### Worked example: the pressure at which AlSbO3 (P4mm) reaches a given volume per atom

The task is to find the pressure at which AlSbO3 (P4mm) has a volume per atom of 11.46 Å³, within 0.01 Å³. Each trial is a rev-vdW-DF2 calculation in VASP. The settings at which a run can be made are 0, 0.5, 1 and 2 GPa, and none besides.

We begin at 0 GPa and obtain 11.54 Å³. It is known that pressure lowers the volume per atom. With the present result too high, that points us towards 1 GPa, and the calculation there gives 11.43 Å³. A straight line through the last two runs reaches the target at about 0.73 GPa. The nearest available setting is 0.5 GPa, which gives 11.48 Å³. The target of 11.46 Å³ lies between the results for 0.5 GPa and 1 GPa, which are neighbouring settings, but neither result is within the tolerance. The closer of the two is 0.5 GPa, with 11.48 Å³. A straight line between the two results reaches the target at about 0.70 GPa.

The runs described above are listed in the table below, in the order in which they were carried out.

```
pressure (GPa)  volume per atom (Å³)
0                              11.54
1                              11.43
0.5                            11.48
```